Finding the pressure at which Mg2Zn3O5 (R3m) has a given density

We want the density of Mg2Zn3O5 (R3m) to be 4.45 g/cm³, within 0.01 g/cm³. The question is which pressure gives this. Calculations with PBE in VASP answer it. A calculation is possible at 0, 2, 4, 6 and 8 GPa, but at no other setting.

The first setting is 6 GPa. The value there is 4.58 g/cm³. The value so far is too high. We know that pressure raises the density. So the next setting is 2 GPa, on the side this points to. It gives 4.45 g/cm³. The result lies within the tolerance. We are done after two runs.